**Finding the pressure at which SrO (rock salt) reaches a target Debye temperature**

At which pressure does the Debye temperature of SrO (rock salt) come to 452.74 K, within 2.00 K? This was determined from PBEsol calculations in Quantum ESPRESSO. Within this study, runs can be made at 0, 3, 6, 9 and 12 GPa and at no other setting.

Our initial setting of 0 GPa gives 440.09 K. 3 GPa was tried next, because the first run, made at the end of the range of settings, gave a value that was too low and left candidates on one side only. It gave 452.25 K. This lies within the tolerance, and the search for 452.74 K ended after two runs.